The mean nearest-neighbour distance of Si7PbC8 (P3m1) as a function of pressure: locating the target

For Si7PbC8 (P3m1), we are looking for the pressure that gives a mean nearest-neighbour distance of 1.8737 Å within 0.0020 Å. Each run is a MACE-MPA-0+D3(BJ) calculation in MACE 0.3.16. Only 0, 4, 8, 12 and 16 GPa are open to us as settings for the runs.

First up is the run at 8 GPa, which gives 1.8921 Å.

So far the result is too high. Since pressure usually brings the atoms closer together, we moved to 16 GPa next, and that gave 1.8728 Å.

We are now within the tolerance of the target, so no further runs are needed. In total the search took two runs.